**Which share of Hf replaced by Ti gives Hf (hcp) the wanted lattice parameter a**

Question: at which share of Hf replaced by Ti does the lattice parameter a of Hf (hcp) reach 3.20 Å, within 0.01 Å? Answered by calculations with PBE in Quantum ESPRESSO 7.5. Available settings for the runs: 0, 25, 50, 75 and 100 %. No other values can be run.

First run at 100 %: 2.94 Å.

The starting setting was the end of the available range, and its value was too low. The search can move in one direction only. Next: 75 %, giving 3.03 Å.

A straight line through the last two runs reaches the target at about 28 %. Nearest available setting 25 %: 3.15 Å.

The last two runs, joined by a straight line, put the target near 4 %. At 0 %, the nearest setting, the result is 3.20 Å.

That meets the target 3.20 Å within tolerance. Search stopped after four runs.

Runs, in chronological order:

```json
[
  {"share replaced (%)": 100, "a (Å)": 2.94},
  {"share replaced (%)": 75, "a (Å)": 3.03},
  {"share replaced (%)": 25, "a (Å)": 3.15},
  {"share replaced (%)": 0, "a (Å)": 3.20}
]
```